Sought here is the biaxial strain in the (100) plane at which Cd3HgPd3Sn (Pm) attains a strain normal to the plane of -2.1 %, within 0.2 %, as calculated with SevenNet-l3i5 in SevenNet. At present, runs can be set up at -2, -1, +1 and +2 % only.

With the first setting, -2 %, the value is 2.3 %. It is known that a crystal that is stretched in a plane usually gets thinner across it. As the current value is too high, the next setting is +1 %, and it gives -1.1 %. According to a straight line through the last two runs, about +1.9 % should meet the target. The run at +2 %, the closest setting, gives -2.1 %. Since the result falls within the tolerance of the target, the search ends.

In the table that follows, each run is given in the order in which it was performed.

```
strain (%)  normal strain (%)
-2                        2.3
1                        -1.1
2                        -2.1
```